Screening crystals that contain niobium for a wanted effective electron mass

Goal: among 14 crystals that contain niobium, find one whose effective electron mass is 1.901 mₑ, allowing 0.060 mₑ either way. We run SCAN in VASP for one candidate at a time. The structures used here come from an earlier relaxation with r2SCAN.

From previous calculations, we already know the band gap of every candidate. They are listed below.

| candidate | structure | band gap (eV) |
|---|---|---|
| Li2TaNbO6 | C2 | 4.13 |
| NaLiTaNbO6 | R3 | 3.74 |
| Sc2TaNbO8 | P2 | 4.14 |
| Ta3NbO10 | Pmm2 | 2.19 |
| YNbO4 | P2/c | 3.82 |
| Nb2SnPb3O9 | Cm | 1.57 |
| Ca4Nb2O9 | P-3m1 | 3.50 |
| NbCrO4 | Cmcm | 2.10 |
| Y2TaNbO8 | P2 | 4.03 |
| LaYNb2O8 | P2 | 3.80 |
| TaNb2AsO10 | Pm | 0.60 |
| Na2TaNbO6 | R3 | 3.24 |
| Nb2S5 | Pbam | 0.59 |
| Sr4Nb2O9 | P-3m1 | 3.46 |

Earlier results for crystals that contain niobium show that those with a larger band gap mostly have a larger effective electron mass. We use that to pick the next candidate.

1. Our first calculation is for YNbO4. The result is 2.003 mₑ.
2. To bring the value down, we choose a crystal with a smaller band gap, namely NaLiTaNbO6 (3.74 eV). The result is 1.310 mₑ.
3. Since that falls short, we go for a larger band gap. LaYNb2O8, with a band gap of 3.80 eV, gives 1.888 mₑ.

With 1.888 mₑ, LaYNb2O8 is within range of 1.901 mₑ. The search needed three runs.